The aim is to find, among 16 bismuth-doped crystals, a crystal with a change in volume per atom of 4.3 %, accepted within 0.2 %. Each candidate is calculated separately with r2SCAN, using the unnamed code.

Previous calculations have determined the distance to the site's neighbours of each candidate. These values are collected in the table below.

```
candidate	crystal structure	defect	mean distance to neighbours (Å)
TiMo3N4	P-6m2	Bi-doped, cell of 32 atoms	2.430
ThRh2Si2	I4/mmm	Bi-doped, cell of 25 atoms	2.699
Cd5Hg2Te6Se	Imm2	Bi-doped, cell of 28 atoms	2.852
Pb4TeSe3	Cmmm	Bi-doped, cell of 32 atoms	3.170
CaTiO3	Pnma	Bi-doped, cell of 40 atoms	2.164
BaNbS3	P6_3/mmc	Bi-doped, cell of 30 atoms	2.753
CuAgHgSiSe4	I-4	Bi-doped, cell of 32 atoms	2.871
Ge2Sn4Te3Se3	Pm	Bi-doped, cell of 24 atoms	3.076
InAg2BSe4	I-4	Bi-doped, cell of 32 atoms	2.373
VO2	Pnma	Bi-doped, cell of 24 atoms	2.345
Zn7TeSe2S4	R3m	Bi-doped, cell of 42 atoms	2.871
ZrPdAs	P-62m	Bi-doped, cell of 27 atoms	2.891
In2Si2O7	C2/m	Bi-doped, cell of 33 atoms	2.369
CaF2	fluorite	Bi-doped, cell of 24 atoms	2.505
Si	C2/m	Bi-doped, cell of 32 atoms	2.686
W2B	I4/mcm	Bi-doped, cell of 24 atoms	2.860
```

The choice of candidates is guided by earlier results for bismuth-doped crystals: there, a larger distance to the site's neighbours mostly comes with a smaller change in volume per atom.

1. For the first candidate, Bi-doped InAg2BSe4, the calculation gives 1.8 %.
2. The last result falls short of the target, so Bi-doped CaTiO3 is calculated next, with a smaller distance to the site's neighbours of 2.164 Å. It gives 4.1 %.

That meets the target of 4.3 % within the tolerance, and the search stops after two runs.